The task is to find the strain along [110] under uniaxial stress at which LuYCo4 (F-43m) has a volume per atom of 15.081 Å³. A result within 0.007 Å³ counts. We use PBE in VASP 6.6.1. Keep in mind that we cannot pick any setting we like. Runs exist for -2, -1, 0, +1 and +2 % and nothing else.

We begin with a run at 0 %. It returns 15.004 Å³. So far the value is too low. Since stretching a crystal usually gives it more volume, the search moves to +1 %. That run gives 15.040 Å³. Fit a straight line to the last two points. The target falls at roughly +2.1 %. So we run at +2 %, the nearest setting. We get 15.078 Å³. This is within the tolerance, and the search ends. In total we made three runs.

The runs above are summarised below. Read the table from top to bottom to follow the order of work.

```
strain (%)  volume per atom (Å³)
0                         15.004
1                         15.040
2                         15.078
```